Biaxial strain in the (001) plane as a control parameter for the density of Cs2AgBiCl6 (Fm-3m)

At which biaxial strain in the (001) plane does Cs2AgBiCl6 (Fm-3m) reach a density of 4.121 g/cm³, within 0.004 g/cm³? We determine this by HSE06 calculations with VASP 6.6.1. No settings other than -2.25, -1.5, -0.75 and 0 % can be used for a run.

We start at 0 % and obtain 4.090 g/cm³. Known from physics: stretching a crystal usually lowers its density. With the current value too low, the search moves to −1.5 % and obtains 4.149 g/cm³. Drawing a straight line through the last two results, we expect the target near −0.79 %. The closest setting we can use is −0.75 %. It gives 4.119 g/cm³. The result is within the tolerance, which completes the search. In total we made three runs.